**Target minimum direct gap within crystals of space group R-3c: candidate search**

The minimum direct gap is calculated with HSE06 in VASP for one candidate at a time, until one of 12 crystals of space group R-3c gives 7.9 eV within 0.2 eV. The crystal structures were relaxed with PBEsol before these calculations.

Each candidate is listed below together with its known mean atomic mass.

| candidate | mean atomic mass (u) |
|---|---|
| GaF3 | 32 |
| CdCO3 | 34 |
| Bi2O3 | 93 |
| Ga2O3 | 37 |
| In5Cl9 | 64 |
| LaGaO3 | 51 |
| SrSnO3 | 51 |
| Al2O3 | 20 |
| InF3 | 43 |
| TaAgO3 | 67 |
| AlF3 | 21 |
| LaCrO3 | 48 |

In choosing among the candidates, use is made of the observation that, for crystals of space group R-3c, a higher mean atomic mass mostly goes with a smaller minimum direct gap.

For SrSnO3, the first candidate, the minimum direct gap comes out as 3.7 eV. Too low. A lower mean atomic mass is chosen next, that of Al2O3 (20 u), which yields 8.0 eV. The search ends with Al2O3, whose value of 8.0 eV meets the target of 7.9 eV after two runs.